### Screening crystals of the Cu3Au type for a target maximum zone-centre phonon frequency without LO shift

The search covers 11 crystals of the Cu3Au type. The target is a maximum zone-centre phonon frequency without LO shift of 162.7 cm⁻¹ with a tolerance of 4.0 cm⁻¹, and each candidate is calculated singly with PET-OMat-S in UPET.

Previous calculations have determined the volume per atom of all candidates. The table gives these results.

```
candidate,volume per atom (Å³)
HfIr3,15.59
TaCo3,12.01
TaZn3,15.14
PdPt3,15.49
VAu3,17.53
Ta3Cu,16.85
LiAu3,16.70
CrIr3,13.91
Rh3Ge,14.18
ZrCd3,21.66
Ni3Ge,11.36
```

For crystals of the Cu3Au type, the maximum zone-centre phonon frequency without LO shift has mostly decreased as the volume per atom increased in earlier results. The choice of the next candidate follows this pattern. The search starts with Rh3Ge, which gives 220.8 cm⁻¹. The target lies below this value. The next crystal should have a larger volume per atom, and VAu3, at 17.53 Å³, is chosen. Its result is 161.9 cm⁻¹. With this result the sought crystal is found. The search is complete.